**Progress on finding a wanted volume per atom among crystals that contain lanthanum**

We search 13 crystals that contain lanthanum for one with a volume per atom of 20.634 Å³, within 0.900 Å³, and calculate the volume per atom with r2SCAN in the unnamed plane-wave code for one candidate at a time. The table below lists the mean atomic mass of each candidate, which is already known.

```json
[
  {"candidate": "LaTa3O9 (Pnma)", "mean atomic mass (u)": 64},
  {"candidate": "LaB6 (Pm-3m)", "mean atomic mass (u)": 29},
  {"candidate": "Ba2LaNbO6 (C2/m)", "mean atomic mass (u)": 60},
  {"candidate": "LaTe (NiAs type)", "mean atomic mass (u)": 133},
  {"candidate": "LaN (wurtzite)", "mean atomic mass (u)": 76},
  {"candidate": "La4InTe3 (I4/mmm)", "mean atomic mass (u)": 132},
  {"candidate": "La3InN (Pm-3m)", "mean atomic mass (u)": 109},
  {"candidate": "La3Lu (Imm2)", "mean atomic mass (u)": 148},
  {"candidate": "LaAlSi2 (P-3m1)", "mean atomic mass (u)": 56},
  {"candidate": "La2B3C (Amm2)", "mean atomic mass (u)": 54},
  {"candidate": "La2MgMnO6 (R-3)", "mean atomic mass (u)": 45},
  {"candidate": "LaInCu2 (Heusler)", "mean atomic mass (u)": 95},
  {"candidate": "La2PO2 (I4/mmm)", "mean atomic mass (u)": 68}
]
```

Earlier results for crystals that contain lanthanum show that those with a higher mean atomic mass mostly have a larger volume per atom, and this guides the choice.

The first candidate is La2MgMnO6, and its volume per atom comes out at 11.640 Å³.

To bring the value up, we take LaN, a crystal with a higher mean atomic mass of 76 u. The result is 21.914 Å³.

The linear estimate through the last two points is a mean atomic mass of 72 u. The nearest candidate still open is La2PO2, with 68 u. The result is 20.883 Å³.

This is the crystal in question, and the search ends after three runs.